Which of 9 crystals of 5 elements has a density of 6.911 g/cm³, within 0.100 g/cm³? Density is calculated for one candidate at a time with LDA in VASP 6.6.1. Known values of mean atomic mass for all candidates:

```
candidate,mean atomic mass (u)
HfTiSiGeO8 (I-4m2),37.92
MgZnCd4Se5S (Pm),80.52
LuFeNiB2C (I-4m2),53.86
BaSrZrPdO6 (F-43m),51.86
MnZn6Be6FeCo2 (I-42m),42.19
YScAlGaN4 (Pm),35.82
Hf2TaNbCN3 (P4mm),85.61
BaSrTiSnO6 (Pmmm),48.75
LaScTiAlO6 (R3),35.47
```

For crystals of 5 elements, earlier results indicate that the density is mostly higher where the mean atomic mass is higher. Candidates are selected accordingly. The first candidate is YScAlGaN4. Its density is 4.641 g/cm³. Too low. Next candidate with a higher mean atomic mass: LuFeNiB2C (53.86 u), result 8.904 g/cm³. Linear estimate from the last two results: mean atomic mass ≈ 45.43 u. Nearest remaining candidate: MnZn6Be6FeCo2 (42.19 u), result 6.860 g/cm³. Search complete: this crystal meets 6.911 g/cm³.